At what pressure does Co2Ni2Pd (R-3m) have a volume per atom of 11.18 Å³, to within 0.04 Å³? I find out with calculations in VASP 6.6.1, using PBEsol. For this question I am restricted to runs at 0, 5, 10 and 20 GPa.

Beginning with 0 GPa, I get 11.40 Å³. Because pressure lowers the volume per atom, a value that is too high tells me which side to search. I choose 5 GPa and obtain 11.16 Å³. With this value inside the tolerance, the search is complete after two runs. If I interpolate between the runs, exactly 11.18 Å³ falls at roughly 4.58 GPa.